Target: an in-plane stress of 6.098 GPa for ZrHfNb2O8 (P-4m2), within 1.000 GPa, reached by adjusting the biaxial strain in the (001) plane. Method: PBE, in VASP. Within this protocol, a run can be made at each of -2, -1, +1 and +2 %, and at no setting outside this list.

We begin at −2 %, which yields −11.763 GPa. So far the result is too low. It is known that more stretching needs more tensile stress. The search therefore continues with −1 %, and the calculation returns −5.756 GPa. From the last two results a linear estimate of +1.0 % follows. The nearest available setting to this is +1 %, which gives 5.473 GPa. This value satisfies the tolerance, so the protocol stops at this point.